# Which of the crystals that contain gallium has the wanted band gap

The question is which of 10 crystals that contain gallium has a band gap of 0.668 eV to within 0.040 eV. The band gap is obtained candidate by candidate from rVV10 calculations in VASP. All structures had been relaxed with r2SCAN before the properties were calculated with a different method. The table below gives the mean atomic mass of each candidate, which is already known.

\begin{tabular}{lrr}
\hline
candidate & structure & mean atomic mass (u) \\
\hline
AlGa2Sb3 & Imm2 & 88.6 \\
Ga3AlAs4 & Amm2 & 67.0 \\
Zr5GaSn3 & P6\_3/mcm & 98.0 \\
BaGa5 & P6/mmm & 81.0 \\
GaCuO2 & R-3m & 41.3 \\
AlGa3P4 & Amm2 & 45.0 \\
Ga4Sb3As & P3m1 & 89.9 \\
GaInCdO4 & R3m & 51.6 \\
BaGa3Sn2 & P-3m1 & 97.3 \\
Zr10AlGaSn6 & P-31m & 95.6 \\
\hline
\end{tabular}

Within crystals that contain gallium, those with a higher mean atomic mass have in earlier results mostly shown a smaller band gap, so the mean atomic mass serves as a guide when choosing among the candidates.

Beginning with Zr10AlGaSn6, we find a band gap of 0.000 eV. The result is too low, so we pick BaGa5, which has a lower mean atomic mass of 81.0 u. Its calculation gives 0.000 eV. That is too low, so the next candidate should have a lower mean atomic mass: AlGa3P4, with 45.0 u, which gives 1.541 eV. A linear estimate based on the last two results gives a mean atomic mass of about 65.4 u, and Ga3AlAs4, with 67.0 u, is closest among the remaining candidates. Its result is 0.510 eV. Since the result is below the target, we turn to a crystal with a lower mean atomic mass, namely GaInCdO4 (51.6 u). It gives 0.695 eV. GaInCdO4 meets the target of 0.668 eV with 0.695 eV, after five runs.